## Finding the strain along [0001] under uniaxial stress that gives LuF3 (P-3m1) a chosen mean nearest-neighbour distance

The target is a mean nearest-neighbour distance of 2.188 Å for LuF3 (P-3m1), with a tolerance of 0.002 Å. We vary the strain along [0001] under uniaxial stress and calculate each setting with r2SCAN in GPAW 26.7.0. Only the settings -3.6, -2.4, -1.2 and 0 % can be computed, and the search is restricted to these values.

At 0 %, the first calculation gives 2.211 Å. The result so far is too high, and stretching a crystal usually moves its atoms apart. On that basis the search continues with -1.2 %, which returns 2.199 Å. Drawing a straight line through the last two results, we expect the target at about -2.3 %. The nearest setting we can use is -2.4 %, and it gives 2.187 Å. This is within the tolerance, so the search ends here.